**The share of Ge replaced by Si at which Ge2N2O (Cmc2_1) reaches the wanted lattice parameter c**

The question was which share of Ge replaced by Si brings the lattice parameter c of Ge2N2O (Cmc2_1) to 4.8950 Å, give or take 0.0100 Å. I answered it with MACE-MPA-0 runs in MACE 0.3.16. Keep in mind that the settings are limited to 0, 25, 50, 75 and 100 %.

At 0 %, the result was 5.1724 Å. My first run was at an end of the range. The value came out too high. That leaves settings on one side only, so I moved to 25 %. It gives 5.1053 Å. That went the right way, but not far enough. Next was 50 %, further on. It gave 5.0389 Å.

The step helped but fell short. So I went further, to 75 %. That gave 4.9646 Å. Drawing a straight line through the last two points gives about 98 %. The closest I could run was 100 %, which gave 4.8999 Å. This lies within the tolerance of the target. The search took five runs.